The aim is to find the share of S replaced by Se at which Sb4Te3S3 (Cm) has a mean nearest-neighbour distance of 2.809 Å, to within 0.006 Å. The runs use PBEsol in CP2K. Keep in mind that runs are restricted to 0, 33.3, 66.7 and 100 %.

A first run at 33.3 % comes out at 2.764 Å. The value is below the target. To see which way the setting acts, we try 66.7 % and get 2.812 Å. Good enough. The search is finished. By interpolation between the runs, the exact target of 2.809 Å would lie at about 64.6 %.